Among 11 films with (10-10) faces, a crystal with an ionisation energy of 5.11 eV, within 0.09 eV, is sought. Candidates are calculated one after the other with LDA in SIESTA. The crystal structures had been relaxed with PBEsol before these calculations were made. Below, the candidates are listed together with their band gap, known from earlier calculations.

```
candidate	crystal structure	film	band gap (eV)
MgSe(10-10)	wurtzite	3.7 Å	3.157
SiGe3(10-10)	P6_3mc	3.4 Å, H-capped	1.770
Li2ZrF6(10-10)	P-31m	12.9 Å	6.654
SiC(10-10)	P6_3mc	8.0 Å, H-capped	2.701
CdPb2SeS2(10-10)	P-3m1	14.2 Å	0.783
CaLiP(10-10)	P-62m	18.0 Å	1.222
NaLi2H3(10-10)	P-3m1	13.1 Å	2.661
ZnTe(10-10)	P6_3mc	7.4 Å	1.528
HfTiC2(10-10)	R-3m	3.6 Å	0.402
GeC(10-10)	wurtzite	11.2 Å, H-capped	2.590
ScInN2(10-10)	R-3m	3.8 Å	0.515
```

Earlier results for films with (10-10) faces show that those with a larger band gap mostly have a higher ionisation energy. This trend is used to guide the choice of candidates.

1. A first calculation was made for HfTiC2(10-10), giving 3.94 eV.
2. To bring the result up, a candidate with a larger band gap is needed. The next calculation is for SiGe3(10-10), with a band gap of 1.770 eV, and gives 4.94 eV.
3. Since the result was too low, NaLi2H3(10-10) was chosen next for its larger band gap of 2.661 eV. A value of 4.06 eV was obtained.
4. With NaLi2H3(10-10), the result moved in the wrong direction, contrary to the rule of thumb. The band gap alone is evidently not decisive, and the search was carried on. Since the result was too low, MgSe(10-10) was chosen next for its larger band gap of 3.157 eV. A value of 6.25 eV was obtained.
5. The linear estimate based on the last two results is a band gap of about 2.899 eV. Since SiC(10-10), with 2.701 eV, comes nearest among the remaining candidates, it was chosen, and 5.16 eV was found.

The target is reached with SiC(10-10), whose result is 5.16 eV, after five runs.